To find the strain along [1-100] under uniaxial stress at which ScV2BrN2 (P-6m2) attains a volume per atom of 13.293 Å³, within 0.020 Å³, we performed a series of PET-OMat-S calculations with UPET. Since runs are possible only at 0, +1.5, +3 and +4.5 %, the answer is restricted to these values.

An initial calculation at +4.5 % yields 13.747 Å³. It is known that stretching a crystal usually gives it more volume. As the current result was too high, this pointed to +1.5 % as the next setting, and the run there gave 13.439 Å³. Drawing a straight line through the last two points suggests that the target is reached at roughly +0.1 %. At the nearest available setting, 0 %, the calculation yields 13.281 Å³. This value lies within the tolerance, so the search was complete after three runs.